Searching crystals that contain titanium for a chosen median optical transition energy

Out of 10 crystals that contain titanium, which one comes to a median optical transition energy of 5.0 eV, within 0.1 eV? We check the candidates one after another with r2SCAN in VASP. We can start from earlier results, which give the following values of minimum direct gap for the candidates.

| candidate | minimum direct gap (eV) |
|---|---|
| TiGeO4 (I-4) | 5.0 |
| PbTiO3 (cubic perovskite) | 1.9 |
| TiSnCl6 (Fm-3m) | 1.7 |
| Ti3Bi4O12 (I4/mmm) | 2.8 |
| TiO2 (I4_1/amd) | 2.8 |
| TiO2 (Pbca) | 2.7 |
| TiSnF6 (Fm-3m) | 2.7 |
| TiSe2 (Pbcn) | 0.3 |
| TiSnBr6 (Fm-3m) | 1.5 |
| TiGeO3 (cubic perovskite) | 2.5 |

Earlier results for crystals that contain titanium offer a useful guide: those with a larger minimum direct gap mostly have a higher median optical transition energy as well.

1. The search begins with TiO2 (I4_1/amd), giving 5.9 eV.
2. The value lies above the target. A crystal with a smaller minimum direct gap should help, so TiGeO3 (2.5 eV) is next, giving 5.0 eV.

This is the crystal we were looking for.